The transverse strain of Ge5SnN8 (F-43m) is to be brought to 0.30 %, within 0.05 %, by choice of the strain along [001] under uniaxial stress. Runs at several settings are calculated with PET-MAD-S 1.6 in UPET. No settings other than -1.6, -0.8, +0.8 and +1.6 % are accessible for the runs.

The first run is made at +0.8 %, and -0.26 % is obtained. Because a crystal that is stretched in one direction usually shrinks across it, a value that is too low indicates on which side the next setting should lie. The setting -0.8 % was taken and yielded 0.27 %. The result lies close enough to the target, and no further runs are needed. In total, two runs were made.